Search among crystals of space group R3m for a crystal with a set density

Among 15 crystals of space group R3m, a crystal with a density of 8.2 g/cm³, within 0.3 g/cm³, is sought. Candidates are calculated one after the other with r2SCAN in VASP 6.6.1. Each candidate is listed below with its mean atomic mass, which was known beforehand.

<table>
<tr><th>candidate</th><th>mean atomic mass (u)</th></tr>
<tr><td>In5P3N2</td><td>69.50</td></tr>
<tr><td>AuBiTeSe</td><td>153.13</td></tr>
<tr><td>Cd3PbSe4</td><td>107.54</td></tr>
<tr><td>HfTa2Nb2Si5</td><td>86.66</td></tr>
<tr><td>HfTi4C2N3</td><td>43.60</td></tr>
<tr><td>ZrHf2AsC</td><td>107.03</td></tr>
<tr><td>InBAs2</td><td>68.87</td></tr>
<tr><td>ZrTaSiC</td><td>78.07</td></tr>
<tr><td>Al3Ga2Sb5</td><td>82.92</td></tr>
<tr><td>Al3Ga2As5</td><td>59.50</td></tr>
<tr><td>InB3Sb2P2</td><td>56.59</td></tr>
<tr><td>Al5SbAs2P2</td><td>46.85</td></tr>
<tr><td>ZnGeAs2</td><td>71.96</td></tr>
<tr><td>HfVCN</td><td>63.86</td></tr>
<tr><td>Na3SbSeS3</td><td>45.74</td></tr>
</table>

Earlier results for crystals of space group R3m show that those with a higher mean atomic mass mostly have a higher density. This trend is used to guide the choice of candidates.

A first calculation was made for ZrHf2AsC, giving 10.0 g/cm³. Since the result was too high, HfTa2Nb2Si5 was chosen next for its lower mean atomic mass of 86.66 u. A value of 8.3 g/cm³ was obtained. Since this crystal meets the target, it is taken as the result of the search, which required two runs.